Using SevenNet-0+D3(BJ) in SevenNet 0.13.0, I calculated the transverse speed of sound for one candidate at a time, to find which of 9 crystals of space group P-3m1 reaches 3.85 km/s within 0.04 km/s.

The following table gives the volume per atom of the candidates, taken from earlier calculations.

| candidate | volume per atom (Å³) |
|---|---|
| BaMgAg2P2O8 | 12.661 |
| Mg4ZnCdO6 | 10.081 |
| K2BaMgP2O8 | 13.263 |
| ScIn3O6 | 13.428 |
| K3NaSe2O8 | 16.162 |
| K3NaTe2O8 | 17.593 |
| LuGa2InO6 | 11.845 |
| Ga2InBiO6 | 12.622 |
| K3NaS2O8 | 14.612 |

For crystals of space group P-3m1, earlier results indicate that the transverse speed of sound is mostly lower where the volume per atom is larger. The choice of candidates followed this. The search began with BaMgAg2P2O8, which gave 2.51 km/s. Since this falls short of the target, I turned to a crystal with a smaller volume per atom, namely Mg4ZnCdO6 (10.081 Å³), and obtained 3.83 km/s. This is the crystal I was looking for, so the search ends here.